Adjusting the mean nearest-neighbour distance of AlGaAsP (Pmm2) by strain along [010] under uniaxial stress

Calculations with PBEsol in SIESTA 5.4.2 are carried out at several settings of strain along [010] under uniaxial stress in order to determine where the mean nearest-neighbour distance of AlGaAsP (Pmm2) reaches 2.401 Å, within 0.001 Å. Calculations are available only at the following settings: -2.4, -1.6, -0.8 and 0 %.

The first run, at −1.6 %, gives 2.396 Å. The present value is too low. As stretching a crystal usually moves its atoms apart, the appropriate next setting is 0 %. The calculation at this setting gives 2.404 Å. Fitting a straight line to the two most recent runs gives an estimate of about −0.60 %. The nearest setting that can be used is −0.8 %, where the result is 2.401 Å. This result is within the tolerance, and the search ends after three runs.